Out of 14 films that contain sulfur, which one comes to an ionisation energy of 5.25 eV, within 0.08 eV? We check the candidates one after another with HSE06 in VASP. Before these calculations, the structures had been relaxed with r2SCAN. Previous calculations provide a starting point: the band gap of each candidate, shown here.

| candidate | crystal structure | film | band gap (eV) |
|---|---|---|---|
| CuInS2(110) | I-42d | 5.8 Å | 2.0 |
| ThSO(100) | P4/nmm | 9.8 Å | 2.9 |
| MgZn2CdS4(010) | Cm | 3.9 Å | 4.1 |
| InCd2CuS4(100) | I-42m | 5.6 Å | 2.1 |
| Ga2GeS(110) | I-42d | 11.9 Å | 1.5 |
| MgPb3S4(10-10) | R-3m | 3.5 Å | 1.0 |
| RuS2(001) | Pa-3 | 8.4 Å | 1.9 |
| InCdSbS(11-20) | R3m | 4.4 Å | 2.6 |
| Zn2BeSe2S(11-20) | P3m1 | 3.8 Å | 4.2 |
| MnZnS2(11-20) | P3m1 | 5.8 Å | 2.8 |
| SnPbTeS(100) | Pmmn | 8.7 Å | 1.0 |
| Pb3Se2S(001) | Immm | 12.8 Å | 1.5 |
| HgS(110) | zinc blende | 10.4 Å | 1.3 |
| Cd2TeS(11-20) | R3m | 6.5 Å | 2.4 |

Among films that contain sulfur, a larger band gap has mostly gone together with a higher ionisation energy in earlier results. That helps decide which candidate to try.

Our first calculation, for InCd2CuS4(100), gives 5.62 eV. That is too high, so the next pick has a smaller band gap: Ga2GeS(110), at 1.5 eV. It gives 5.28 eV. That settles it: this crystal is the one we were after.